The question was which of these 8 crystals of space group Cmmm has a formation energy of -0.58 eV/atom, give or take 0.10 eV/atom. I ran the candidates one by one with PBE in Quantum ESPRESSO.

These are the known mean atomic masses of the candidates:

\begin{tabular}{lr}
\hline
candidate & mean atomic mass (u) \\
\hline
Co3RuSi8 & 41.9 \\
TaV3C4 & 47.7 \\
Ta2MoO8 & 53.3 \\
FeRu & 78.5 \\
TiSiO4 & 23.3 \\
ZrHfS2O2 & 61.0 \\
Fe7Co & 56.2 \\
Sc3GaN4 & 32.6 \\
\hline
\end{tabular}

I chose by mean atomic mass. In earlier results for crystals of space group Cmmm, crystals with a higher mean atomic mass mostly have a higher formation energy.

1. I started with Fe7Co, which gave -0.01 eV/atom.
2. Too high. Next was TaV3C4, with a lower mean atomic mass of 47.7 u. The result was -0.51 eV/atom.

This one fits, so I stopped here.